At which biaxial strain in the (010) plane does the net spin moment per atom of Co2RhRu (Cm) reach 0.742 μB, within 0.005 μB? We answer this with PBEsol calculations in SIESTA. Structures were relaxed beforehand with PBE. Calculations are available only at -2, -1, 0, +1 and +2 %.

A first calculation at 0 % yields 0.766 μB.
Too high, but the trend is not yet known. A second run at -1 % yields 0.740 μB.
This meets the target: -1 % gives 0.740 μB, after two runs in total.